The question is at which biaxial strain in the (10-10) plane the density of Ta4CrC5 (R-3m) reaches 13.076 g/cm³, within 0.010 g/cm³. Calculations with PET-OMat-S in UPET answer it. Calculations are available only at -1.5, -1, -0.5 and 0 %, so the answer must be chosen from these settings.

A first calculation at 0 % yields 12.902 g/cm³. It is known that stretching a crystal usually lowers its density. The present value is too low, so the search moves to -0.5 % and obtains 12.986 g/cm³. The last two points, joined by a straight line, meet the target at roughly -1.04 %. The closest available setting is -1 %, with a result of 13.071 g/cm³. This agrees with the target of 13.076 g/cm³ within the tolerance, so the search ends after three runs.

For reference, the runs described above are listed below in the order of execution.

| strain (%) | density (g/cm³) |
|---|---|
| 0 | 12.902 |
| -0.5 | 12.986 |
| -1 | 13.071 |